The task: find, among 13 crystals that contain selenium, a crystal whose minimum direct gap equals 0.61 eV to within 0.08 eV. LDA calculations in FLEUR handle one candidate at a time. A relaxation with PBEsol provides the crystal structures used here.

Each candidate comes with a known mean atomic mass, listed below.

| candidate | structure | mean atomic mass (u) |
|---|---|---|
| Zn3SnSe2S2 | Cmm2 | 67.11 |
| CdSe2 | Pa-3 | 90.12 |
| Zn3CdSeS3 | R3m | 60.46 |
| Na4Mg2SeS3 | Fmm2 | 31.57 |
| BeSe | zinc blende | 43.99 |
| MgSe | rock salt | 51.64 |
| CdSe | zinc blende | 95.69 |
| Zn3PbSe2S2 | Cmm2 | 78.18 |
| Cd3Te2Se | Imm2 | 111.90 |
| In2SeS | Pmn2_1 | 85.17 |
| Mg5ZnSe6 | Cmmm | 55.06 |
| MgZnTeSe | R3m | 74.06 |
| BaSe | rock salt | 108.15 |

We let earlier results guide the choice: for crystals that contain selenium, the minimum direct gap is mostly smaller where the mean atomic mass is higher.

The search begins with MgSe and obtains 2.39 eV. We need a higher mean atomic mass and take CdSe2, with 90.12 u. It returns 0.66 eV. This meets the target 0.61 eV, so this crystal is the one we look for. The search ends after two runs.